A band gap of 2.77 eV, with a tolerance of 0.10 eV, is to be found among 13 crystals that contain zinc. Each candidate is calculated separately with r2SCAN+D3(BJ) in the unnamed code. Geometries were taken from a previous relaxation with r2SCAN.

Values of mean atomic mass are known in advance for all candidates and are shown below.

| candidate | structure | mean atomic mass (u) |
|---|---|---|
| Zn2BeSe2S | P3m1 | 55 |
| HfZnO3 | R-3 | 58 |
| ZnGeO3 | R-3 | 37 |
| Zn4CdTe4Se | R-3m | 96 |
| Zn3Al2SnO8 | Cm | 35 |
| Zn2Cd3Se2S3 | R3m | 72 |
| ZnS | P3m1 | 49 |
| ZnS | R3m | 49 |
| MgZn2Cd2Te5 | R3m | 102 |
| Zn2CdSe2S | P3m1 | 72 |
| ZnAs | Pbca | 70 |
| Zn2CuAs2O8 | P-1 | 36 |
| ZnCdSeS | R3m | 72 |

Previous results on crystals that contain zinc were used as a guide. For these, a higher mean atomic mass has mostly been accompanied by a smaller band gap.

The search begins with ZnGeO3. Its band gap comes out as 3.19 eV.

Too high a value is obtained, so the search moves to a higher mean atomic mass. ZnS (P3m1), at 49 u, gives 2.71 eV.

This is therefore the crystal that was being looked for, with the target of 2.77 eV met within tolerance.